### Finding the strain along the line at right angles to a shortest lattice vector under uniaxial stress at which MoSe2 (single layer) reaches a target electron affinity

Here the strain along the line at right angles to a shortest lattice vector under uniaxial stress is varied until the electron affinity of MoSe2 (single layer) comes to 3.850 eV, allowing 0.006 eV either way. Each run is a PBEsol calculation in GPAW 26.7.0. Of all the settings one might want, only 0, +0.5, +1 and +2 % can actually be computed.

The first calculation is at 0 % and yields 3.792 eV. At an end of the range, the first value was too low. There is nothing further out to try, so the search steps inward to +0.5 %, where the value is 3.822 eV. A straight line through the last two runs reaches the target at about +0.97 %. The nearest available setting is +1 %, which gives 3.851 eV. This result is close enough to 3.850 eV, and the search ends after three runs.

The full list of runs, in the order they were carried out, is below.

| strain (%) | electron affinity (eV) |
|---|---|
| 0 | 3.792 |
| 0.5 | 3.822 |
| 1 | 3.851 |